The biaxial strain in the (001) plane at which Ba3Ti2TaO9 (P4/mmm) reaches a given strain normal to the plane

Task: find the biaxial strain in the (001) plane at which Ba3Ti2TaO9 (P4/mmm) has a strain normal to the plane of -0.867 %, within 0.200 %. The runs use MACE-MPA-0 in MACE. We can run the calculation at -2, -1, +1 and +2 % only.

The first run is at -1 %. It gives 0.996 %. The current value is too high. Physics tells us that a crystal that is stretched in a plane usually gets thinner across it. This points to +2 %, which gives -1.615 %. From the last two runs, a straight line puts the target at about +1.1 %. The nearest setting is +1 %. There we get -0.853 %. The value lies within the tolerance, so we stop.